Among 8 crystals that contain indium, we look for one with a bulk modulus of 94.2 GPa within 3.0 GPa. PET-OMat-S calculations in UPET handle one candidate after the other. Earlier calculations supply these values of the mean nearest-neighbour distance for the candidates:

```
candidate            mean nearest-neighbour distance (Å)
InAs (wurtzite)                                   2.6797
ScInCo6N2 (P4/mmm)                                2.0793
AlIn6Sb4P3 (R3m)                                  2.6654
In5As2P3 (R3m)                                    2.5993
AlGa2In3P6 (Pm)                                   2.4456
In3Ni6Cu2Ag (P-6m2)                               2.5428
In4SbAs3 (Pmm2)                                   2.7050
In3AsP2 (Cc)                                      2.5959
```

The search draws on a trend from earlier results: crystals that contain indium with a larger mean nearest-neighbour distance mostly have a lower bulk modulus. The first candidate is InAs, with a bulk modulus of 47.4 GPa. To raise the value, the next candidate is AlGa2In3P6, with a smaller mean nearest-neighbour distance of 2.4456 Å. It gives 68.5 GPa. A linear estimate through the last two results gives a mean nearest-neighbour distance of about 2.1605 Å for the target. ScInCo6N2, at 2.0793 Å, comes closest among those left and yields 172.0 GPa. After three runs, the search stops with no crystal found. The results and the search rule place the mean nearest-neighbour distance of the wanted crystal between 2.0793 Å and 2.4456 Å. No untried candidate lies in this interval. The nearest value comes from AlGa2In3P6, with 68.5 GPa.